We are looking for a crystal among 11 crystals that contain gallium whose band gap is 1.348 eV to within 0.300 eV. The band gap is calculated for one candidate after another, using HSE06 in the unnamed plane-wave code. Before these calculations, the structures had been relaxed with another method, LDA. For each candidate we already know the mean atomic mass, as the following table shows.

```
candidate           mean atomic mass (u)
ScAl2GaO6 (R3)                      26.5
AlGa4In3P8 (R3m)                    56.1
Al3Ga4InSb8 (R3m)                   90.5
AlGa4In3Sb8 (R3m)                  101.5
GaBiTeO2 (I4mm)                     87.7
Ga2In2P3F3 (R3)                     51.9
AlGa3SbP3 (Pmm2)                    56.4
ScAlGa2O6 (Cm)                      30.7
ScGaO3 (R-3)                        32.5
Ga2In3As2P3 (Imm2)                  72.7
Ga2AsP (P3m1)                       61.3
```

A useful guide here comes from earlier results for crystals that contain gallium. In these, a higher mean atomic mass is mostly found together with a smaller band gap, and we chose candidates accordingly.

We start with Ga2AsP. Its band gap is 1.958 eV. This is too high, so we next take a crystal with a higher mean atomic mass: Ga2In3As2P3, whose mean atomic mass is 72.7 u. It gives 1.401 eV. This is the crystal we were looking for, so the search ends here after two runs.